A search among crystals that contain arsenic for a given elastic constant C11

This page tracks a search through 11 crystals that contain arsenic for an elastic constant C11 of 109.5 GPa within 2.0 GPa, with each candidate calculated separately in the unnamed plane-wave code at the PBE level. From previous calculations we already know the mean nearest-neighbour distance of each candidate. These values are listed here.

<table>
<tr><th>candidate</th><th>structure</th><th>mean nearest-neighbour distance (Å)</th></tr>
<tr><td>In4SbAs3</td><td>P3m1</td><td>2.70</td></tr>
<tr><td>NbAs</td><td>WC type</td><td>2.64</td></tr>
<tr><td>In3Sb2As</td><td>P3m1</td><td>2.77</td></tr>
<tr><td>AlIn2AsP2</td><td>P3m1</td><td>2.50</td></tr>
<tr><td>Ga2SbAs</td><td>R3m</td><td>2.54</td></tr>
<tr><td>KPd2As2</td><td>P4/mmm</td><td>2.74</td></tr>
<tr><td>In3BAs2P2</td><td>R3m</td><td>2.38</td></tr>
<tr><td>Ga7Sb3AsP3</td><td>R3</td><td>2.46</td></tr>
<tr><td>In3Sb2As</td><td>I-4m2</td><td>2.79</td></tr>
<tr><td>RbMg2AsSe</td><td>I-4m2</td><td>2.70</td></tr>
<tr><td>Al4In4SbAs3P4</td><td>R3m</td><td>2.47</td></tr>
</table>

The choice is guided by a pattern seen in earlier results for crystals that contain arsenic: a larger mean nearest-neighbour distance mostly comes with a lower elastic constant C11.

For NbAs, the first candidate, the calculation yields 224.3 GPa. The target lies below this value. The next crystal should have a larger mean nearest-neighbour distance, and In3Sb2As (I-4m2), at 2.79 Å, is chosen. Its result is 71.4 GPa. The linear estimate from the last two results is a mean nearest-neighbour distance of about 2.75 Å, so we take KPd2As2, whose mean nearest-neighbour distance of 2.74 Å is nearest among those left. It gives 108.0 GPa. Since the result agrees with the target value, 109.5 GPa, within the tolerance, this is the crystal we wanted.